The volume per atom of Ga2In4Sb3As3 (C2) depends on the strain along [001] under uniaxial stress. We look for the strain along [001] under uniaxial stress that gives 28.270 Å³, within 0.010 Å³. For this we run PET-OMAD-S+D3(BJ) calculations in UPET. The calculations can be done only at -1.2, 0, +1.2 and +2.4 %.

A first run at 0 % gives 28.182 Å³. The last result was too low. The next step follows from the fact that stretching a crystal usually gives it more volume. We therefore try +1.2 %. The run gives 28.265 Å³. This result matches 28.270 Å³ within the tolerance. So the search is complete.